I sought the pressure at which the lattice parameter a of NaAu2 (cubic Laves) reaches 7.6733 Å within 0.0100 Å, using PBEsol calculations in Quantum ESPRESSO. Calculations can be carried out only at the following settings: 0, 2.5, 5, 7.5 and 10 GPa.

I started the search at 0 GPa, which gave 7.7979 Å.

It is known that pressure usually shortens the lattice parameters. As my value so far was too high, I moved to 5 GPa, where the calculation gave 7.6719 Å.

With this value inside the tolerance, I stopped the search after two runs in total.

From the runs performed, I estimate that exactly 7.6733 Å corresponds to about 4.94 GPa.